**Target mean nearest-neighbour distance among crystals that contain indium**

Which of 14 crystals that contain indium has a mean nearest-neighbour distance of 2.584 Å, within 0.030 Å? Candidates are calculated one at a time with PET-OMAD-S in UPET.

For all candidates, the mean atomic mass is known in advance, as listed below.

```json
[
  {"candidate": "AlIn", "structure": "R-3m", "mean atomic mass (u)": 70.90},
  {"candidate": "YSc2In2N5", "structure": "Immm", "mean atomic mass (u)": 47.85},
  {"candidate": "AlIn2AsP2", "structure": "Imm2", "mean atomic mass (u)": 65.58},
  {"candidate": "AlIn2P3", "structure": "P3m1", "mean atomic mass (u)": 58.26},
  {"candidate": "InCuAu2", "structure": "P-6m2", "mean atomic mass (u)": 143.08},
  {"candidate": "Sc4In3N7", "structure": "R3m", "mean atomic mass (u)": 44.45},
  {"candidate": "Al2In2AsN3", "structure": "Cm", "mean atomic mass (u)": 50.07},
  {"candidate": "Li4In2SbAs", "structure": "Pmma", "mean atomic mass (u)": 56.76},
  {"candidate": "Al2In3Sb3P2", "structure": "Imm2", "mean atomic mass (u)": 82.57},
  {"candidate": "Al3In2P5", "structure": "R3m", "mean atomic mass (u)": 46.55},
  {"candidate": "GaInAg2Te4", "structure": "Ama2", "mean atomic mass (u)": 113.84},
  {"candidate": "TiIn", "structure": "P4/mmm", "mean atomic mass (u)": 81.34},
  {"candidate": "AlGa2In3Sb6", "structure": "C222", "mean atomic mass (u)": 103.45},
  {"candidate": "InCd", "structure": "P4/nmm", "mean atomic mass (u)": 113.61}
]
```

For crystals that contain indium, earlier results link the mean atomic mass to the mean nearest-neighbour distance. Those with a higher mean atomic mass mostly have a larger mean nearest-neighbour distance. The search makes use of this trend.

For AlGa2In3Sb6, the first candidate, the mean nearest-neighbour distance is 2.706 Å. Since the value is too high, Al2In3Sb3P2 is taken next for its lower mean atomic mass of 82.57 u. The result is 2.597 Å. The crystal therefore meets the target. No further candidates were examined.